# Screening bromine-doped crystals for a target substitution energy

Among 10 bromine-doped crystals, I looked for one with a substitution energy of 1.234 eV within 0.080 eV, calculating the substitution energy with PBE+D3(BJ) in VASP for one candidate at a time.

Table 1 lists the distance to the site's neighbours of each candidate, taken from earlier calculations.

```
candidate  crystal structure                                                                defect  mean distance to neighbours (Å)
TaS2                P6_3/mmc                                            Br-doped, cell of 24 atoms                            2.685
ZrSnS4                  P2/m                                            Br-doped, cell of 24 atoms                            2.859
WSnSeS3                 P3m1                                            Br-doped, cell of 24 atoms                            2.631
TiSnSeS3                P3m1                                            Br-doped, cell of 24 atoms                            2.685
TiSnS4                 P-3m1  Br-doped, −1.2% biaxial strain in the (0001) plane, cell of 24 atoms                            2.668
WMoSe4                 P-3m1                                            Br-doped, cell of 36 atoms                            2.631
BiSbTe2S                 R3m                                            Br-doped, cell of 35 atoms                            3.136
WMo3Se2S6               P3m1                                            Br-doped, cell of 36 atoms                            2.619
W4Se5S3                 P3m1                                            Br-doped, cell of 36 atoms                            2.634
NbW2MoSe8              P-6m2                                            Br-doped, cell of 36 atoms                            2.630
```

Earlier results for bromine-doped crystals show that those with a larger distance to the site's neighbours mostly have a lower substitution energy. I used this trend to guide the choice of candidates.

I started the search with Br-doped ZrSnS4, whose substitution energy came out as −0.786 eV. The result lies below the target, which calls for a smaller distance to the site's neighbours. I took Br-doped WMo3Se2S6, at 2.619 Å, and its calculation gave 1.214 eV. This crystal is therefore the one I was looking for.